Finding the biaxial strain in the (100) plane that gives ZrHf2Ti2N5 (Imm2) the wanted volume per atom

Here's a search for the biaxial strain in the (100) plane at which ZrHf2Ti2N5 (Imm2) has a volume per atom of 11.19 Å³ (tolerance 0.02 Å³). All runs are MACE-MPA-0, done in MACE. The calculations can only be done at -1.6, -0.8, 0, +0.8 and +1.6 %. Any answer has to come from that set.

First run: +1.6 %, giving 11.29 Å³.
As the value is too high and stretching a crystal usually gives it more volume, the search shifts to 0 %. That run gave 11.07 Å³.
From the last two runs, a linear estimate gives about +0.87 %. The next run is at +0.8 %, the closest setting available, and it gives 11.18 Å³.
That sits within the tolerance of the target, so no further runs are needed. Total: three runs.

All of the runs mentioned so far are collected here, oldest first:

| strain (%) | volume per atom (Å³) |
|---|---|
| 1.6 | 11.29 |
| 0 | 11.07 |
| 0.8 | 11.18 |